# Finding the biaxial strain in the (0001) plane that gives BiSbTe2S (R3m) a chosen minimum direct gap

The aim is to set the biaxial strain in the (0001) plane so that BiSbTe2S (R3m) reaches a minimum direct gap of 0.66 eV, to within 0.02 eV. Calculations with PBE+D3(BJ) in ABINIT are used for this. Only a fixed set of settings is allowed: -2, -1, 0, +1 and +2 %.

A first calculation at 0 % gives 0.54 eV.
This falls short of the target. One result alone does not show the direction, so the next run is at -2 %. It returns 0.69 eV.
Since the target falls between the values at -2 % and 0 %, we pick -1 % next. It yields 0.61 eV.
No setting meets the target. The settings -2 % and -1 % are neighbours, and 0.66 eV falls between their results. Both miss the tolerance. The nearer is -2 %, with 0.69 eV. Linear interpolation puts the target at roughly -1.6 %.

For reference, the runs are set out below in the order in which they were done.

| strain (%) | minimum direct gap (eV) |
|---|---|
| 0 | 0.54 |
| -2 | 0.69 |
| -1 | 0.61 |